We looked for a crystal with an energy above the bulk of 0.520 J/m², give or take 0.010 J/m², among 11 sheets that contain iodine. Candidates were calculated one by one with PBE+D3(BJ) in Quantum ESPRESSO. Here is the mean nearest-neighbour distance for each candidate, taken from earlier calculations.

```
candidate          form  mean nearest-neighbour distance (Å)
LaI2       single layer                                3.352
BiSbS2I2   single layer                                2.753
LaIO           2 layers                                2.753
MgIBr      single layer                                2.778
Be2PI          3 layers                                2.172
LaI3           2 layers                                3.165
Zn2PI      single layer                                2.407
SnPbI4     single layer                                3.203
LiInI2Br2  single layer                                2.769
Ag4I2BrCl  single layer                                2.746
CdI2           2 layers                                3.005
```

The choice is guided by earlier results for sheets that contain iodine, where the energy above the bulk is mostly lower when the mean nearest-neighbour distance is larger.

The first candidate is LaI3, with an energy above the bulk of 0.195 J/m². That is too low, so next comes a crystal with a smaller mean nearest-neighbour distance: Be2PI, at 2.172 Å. It gives 0.520 J/m². That matches the target of 0.520 J/m², so the search ends here.